Calculations at the r2SCAN+D3(BJ)-ATM level in the unnamed code are used here to find at which pressure the volume per atom of C4S3N5 (P-1) equals 13.6 Å³, within 0.1 Å³. Runs are possible only at the following settings: 0, 1, 2 and 4 GPa.

A first run at 4 GPa comes out at 11.8 Å³. Our value at this stage is too low, and pressure lowers the volume per atom. The next setting is therefore 1 GPa, with a result of 12.9 Å³. Next, 0 GPa is chosen as the setting nearest to −0.9 GPa, where a straight line through the last two runs meets the target. It gives 13.7 Å³. This lies within the tolerance, so the search ends here.